**Matching a wanted mean nearest-neighbour distance within crystals that contain nitrogen**

The task is to find, among 10 crystals that contain nitrogen, one with a mean nearest-neighbour distance of 2.360 Å (within 0.020 Å). Candidates are calculated one by one using PBEsol in Quantum ESPRESSO 7.5. The table below gives the mean atomic mass of each candidate, which is known beforehand.

```
candidate     structure  mean atomic mass (u)
GaIn2AsN2          Imm2                  67.0
Zr2Hf3B4N           R3m                  77.5
CrMo2N3           P-6m2                  47.7
MnN         zinc blende                  34.5
LiH2N               I-4                   5.7
ScIn3B2N6            Cm                  41.3
Sc2Al2InN5         Imm2                  32.9
Al5GaP4N2            Cm                  29.7
V2W2CN3            Pmm2                  65.4
ZrHfMoN3           P3m1                  67.9
```

We can use a trend seen before in crystals that contain nitrogen: a higher mean atomic mass mostly comes with a larger mean nearest-neighbour distance. It points to the next candidate.

The first candidate is LiH2N. Its mean nearest-neighbour distance comes out at 1.295 Å.

That is too low, so next is a crystal with a higher mean atomic mass. This is Zr2Hf3B4N, at 77.5 u, and it gives 2.358 Å.

This crystal meets the target, and we stop.